# Looking through sheets that contain selenium for the required minimum direct gap

The task is to find, among 14 sheets that contain selenium, a crystal whose minimum direct gap is 0.87 eV to within 0.04 eV. Each candidate is calculated separately using VASP with rev-vdW-DF2.

I start from earlier calculations, which give the mean nearest-neighbour distance for every candidate:

\begin{tabular}{lrr}
\hline
candidate & form & mean nearest-neighbour distance (Å) \\
\hline
Ga2TeSe & turned 180°, Te over a hollow & 2.522 \\
Zr2Se3S & single layer & 2.626 \\
WMoSe2S2 & 2 layers & 2.455 \\
W3MoSeS7 & single layer & 2.422 \\
Sn2SeS & 3 layers & 2.684 \\
Hf3Se5S & single layer & 2.613 \\
Al8Te2Se3S3 & single layer & 2.442 \\
PdSeO3 & 2 layers & 1.805 \\
SnSe2 & 2 layers & 2.741 \\
Mo4Se7S & single layer & 2.492 \\
Mg2Al2Se5 & single layer & 2.475 \\
GaInTeSe & 2 layers & 2.613 \\
GeSnSe2S2 & 2 layers & 2.536 \\
CdPSe3 & 2 layers & 2.340 \\
\hline
\end{tabular}

Earlier results for sheets that contain selenium indicate that the minimum direct gap tends to be smaller when the mean nearest-neighbour distance is larger, so I chose candidates with this in mind.

The first calculation, for PdSeO3, gives 1.25 eV.

Since the result is too high, I moved to CdPSe3, whose mean nearest-neighbour distance is larger at 2.340 Å. The result is 1.39 eV.

For CdPSe3 the value moved the wrong way, contrary to what the rule of thumb suggests. So the mean nearest-neighbour distance does not decide everything, and I carry on. Since the result is too high, I moved to Zr2Se3S, whose mean nearest-neighbour distance is larger at 2.626 Å. The result is 0.54 eV.

From a linear estimate over the last two runs, the mean nearest-neighbour distance should be about 2.515 Å. The closest remaining candidate is Ga2TeSe at 2.522 Å, which gives 0.85 eV.

This crystal is the one that matches the target of 0.87 eV, so the search is complete.